The target is an elastic constant C13 of 32.23 GPa, within 3.00 GPa. The candidates are 13 crystals that contain barium. One candidate at a time is calculated with SevenNet-l3i5 in SevenNet. Each candidate has a mean nearest-neighbour distance from earlier calculations. These values are collected in the table.

```
candidate   structure  mean nearest-neighbour distance (Å)
Ba2TiRuO6      P4/mmm                                2.182
BaSrIN            R3m                                2.931
BaCa4Si3       P4/mmm                                2.990
Ba2HfPbO6        I4/m                                2.253
Ba2MnSnO6      P4/mmm                                2.187
BaSrTiSnO6     P4/mmm                                2.170
BaCaZr2O6      P4/mmm                                2.264
BaAlGaO3F2      P-62c                                1.959
BaAl4Si3       P4/mmm                                2.683
BaSrHf2O6      P4/mmm                                2.249
Ba2HfMnO6      P4/mmm                                2.187
BaRu2SnO6      P4/mmm                                2.155
BaCd2BiSb        P3m1                                3.088
```

This search draws on earlier results for crystals that contain barium. In those, the elastic constant C13 was mostly lower when the mean nearest-neighbour distance was larger. The next candidate is chosen accordingly. First, Ba2HfMnO6 is calculated. It gives 81.96 GPa. This is above the target. The next candidate should have a larger mean nearest-neighbour distance. The choice is BaAl4Si3 (2.683 Å), which gives 33.43 GPa. With this result the search is complete after two runs. This crystal is the answer.